I looked for the biaxial strain in the (001) plane at which PbTiO3 (P4mm) has a minimum direct gap of 3.07 eV, allowing 0.04 eV either way, and used HSE03 in VASP for every run. The structures used here had already been relaxed with PBEsol. Runs can be done at -1.6, -0.8, 0, +0.8 and +1.6 % and at no other setting.

I started at -1.6 %, which gave 3.70 eV. Starting from the extreme setting gave a result above the target, so there was only one direction left to go. I moved to -0.8 %, and the result was 3.61 eV. The last step went the right way but not far enough, so I went on to +0.8 %. It gave 3.08 eV. So +0.8 % is the setting I was looking for: it gives 3.08 eV. The search ended after three runs.